# Adjusting the biaxial strain in the (001) plane until Hf3Ta3BC5 (Cm) has the required in-plane stress

Goal: find the biaxial strain in the (001) plane at which Hf3Ta3BC5 (Cm) has an in-plane stress of 4.768 GPa (±0.900 GPa). All runs used PET-OMat-S in UPET. Runs are only available at -1.6, -0.8, +0.8 and +1.6 %.

The first run, at -1.6 %, gives -9.403 GPa.

Since more stretching needs more tensile stress and the value so far is too low, -0.8 % is the next setting to try. It gives -4.585 GPa.

A straight line through the last two runs reaches the target at about +0.75 %. The nearest available setting is +0.8 %, which gives 4.280 GPa.

That meets the target of 4.768 GPa within the tolerance, so no further runs are needed.